Thickness of a hydrogen-capped film with (110) faces as a control parameter for the electron affinity of SiC (zinc blende)

For SiC (zinc blende), the thickness of a hydrogen-capped film with (110) faces required to bring the electron affinity to 3.256 eV, within 0.030 eV, was established by a series of PBE calculations with Quantum ESPRESSO. Only the settings 6.2, 9.2, 12.3 and 15.4 Å could be sampled in the calculations.

At 6.2 Å, a value of 2.699 eV was obtained. The first run was performed at an end of the range of settings and fell short of the target. The remaining candidates therefore lay on one side only, and the calculation was repeated with 12.3 Å, giving 3.244 eV. Agreement within the tolerance was thereby reached after two runs, and the search was ended.